**Screening crystals that contain barium for a target maximum zone-centre phonon frequency without LO shift**

In this section, 14 crystals that contain barium were searched for one with a maximum zone-centre phonon frequency without LO shift of 704.21 cm⁻¹ to within 20.00 cm⁻¹. The runs were made one after another with MACE-MPA-0 in MACE.

For each candidate, the volume per atom was available from previous calculations, as the table shows.

| candidate | volume per atom (Å³) |
|---|---|
| BaCa2PbS (P4/mmm) | 36.026 |
| Ba2TaBiS6 (Fm-3m) | 27.571 |
| BaTi3Pb2O9 (Cmmm) | 12.753 |
| BaSrOsO4 (I4mm) | 14.787 |
| Ba3ZnO (Pm-3m) | 33.339 |
| BaCaSn2O6 (Imm2) | 13.866 |
| Ba3Ga2O6 (I4/mmm) | 16.077 |
| BaLi9Co2 (P6/mmm) | 19.356 |
| Ba2AlSbO6 (Fm-3m) | 13.156 |
| BaRu2PbO6 (I-42m) | 13.137 |
| Ba3Hf2SnO9 (P-3m1) | 14.763 |
| BaSrAs (Imm2) | 36.245 |
| Ba2NbSbO6 (Amm2) | 16.025 |
| Ba6GeTeN2 (P-6m2) | 32.965 |

In choosing among the candidates, use was made of earlier results for crystals that contain barium: those with a larger volume per atom had mostly shown a lower maximum zone-centre phonon frequency without LO shift.

For Ba2TaBiS6, the first candidate, the maximum zone-centre phonon frequency without LO shift was 399.49 cm⁻¹.

Too low a value led to BaSrOsO4, whose volume per atom of 14.787 Å³ was smaller. The calculation gave 659.77 cm⁻¹.

The result fell short of the target, and a candidate with a smaller volume per atom was chosen, BaTi3Pb2O9 at 12.753 Å³. This gave 721.76 cm⁻¹.

The crystal examined last was accordingly the one being looked for.